The question is which of 10 films that contain cadmium has an ionisation energy of 5.59 eV, within 0.04 eV. I calculated the ionisation energy with PBEsol in VASP, one candidate at a time. Here is the mean nearest-neighbour distance for each candidate, taken from earlier calculations:

```
candidate	crystal structure	film	mean nearest-neighbour distance (Å)
Cd2HgTeS2(11-20)	P3m1	4.3 Å	2.51
SrCd2SbP(11-20)	P3m1	4.5 Å	2.72
MgCdTe2(11-20)	P3m1	9.2 Å	2.75
ZnCdTe2(110)	I-42d	6.7 Å	2.63
MgZn2CdS4(11-20)	R3m	5.9 Å	2.31
AlInCdO4(11-20)	R3m	6.6 Å	1.96
ZnCd4Te5(11-20)	R3m	4.5 Å	2.69
Na2CdSnS4(001)	I-42m	6.6 Å	2.53
Zn3Cd2Se2S3(11-20)	R3m	8.0 Å	2.34
CdHg4S5(100)	Imm2	6.2 Å	2.49
```

For films that contain cadmium, earlier results suggest that those with a larger mean nearest-neighbour distance mostly have a lower ionisation energy. That helps narrow down which candidate to try.

1. The first calculation is for Zn3Cd2Se2S3(11-20). It gives 6.00 eV.
2. That's above the target. Next is Cd2HgTeS2(11-20), whose mean nearest-neighbour distance is larger at 2.51 Å, and it gives 5.61 eV.

It's within the tolerance, so this is the one. Total: two runs.